### Screening films that contain germanium for a target work function

There are 12 films that contain germanium to choose from. The aim is a work function of 4.45 eV, within 0.03 eV. Candidates are calculated one after the other with PBEsol in GPAW. The following table lists the mean nearest-neighbour distance of the candidates. Each value is taken from earlier calculations.

```
candidate        crystal structure    film  mean nearest-neighbour distance (Å)
ZnCo2Ge(110)               Heusler   8.0 Å                                 2.41
Pd5PtGe3(010)                 Amm2  17.3 Å                                 2.49
Co3Ge2(11-20)                P-6m2   7.8 Å                                 2.33
TiPtGe2(010)                Pmc2_1  19.3 Å                                 2.53
WSiGe(110)                    I4mm   6.9 Å                                 2.54
Ge3C(100)                    P-4m2   9.1 Å                                 2.14
TaW2Si4Ge2(010)                 Cm   6.9 Å                                 2.56
NiPtSiGe(010)               Pmc2_1  17.6 Å                                 2.35
LaRhGe3(100)                  I4mm   8.8 Å                                 2.57
NiRuSiGe(001)                 P2_1   4.7 Å                                 2.31
TiGe2(001)                    Fddd   8.7 Å                                 2.61
CoRuSiGe(110)                 P4mm   4.4 Å                                 2.34
```

For films that contain germanium, earlier results link mean nearest-neighbour distance and work function. When the mean nearest-neighbour distance is larger, the work function is mostly smaller. This guides the search.

We start with NiRuSiGe(001). The calculation gives 4.89 eV.

This is above the target. A larger mean nearest-neighbour distance should help. Pd5PtGe3(010) has a mean nearest-neighbour distance of 2.49 Å, and its result is 4.77 eV.

The value is too high. We therefore choose a crystal with a larger mean nearest-neighbour distance. That crystal is TiGe2(001), with 2.61 Å. It gives 4.10 eV.

A linear estimate from the last two results points to a mean nearest-neighbour distance of about 2.55 Å. The closest remaining candidate is WSiGe(110), with 2.54 Å. Its result is 4.43 eV.

The result lies within the tolerance. So this is the crystal sought.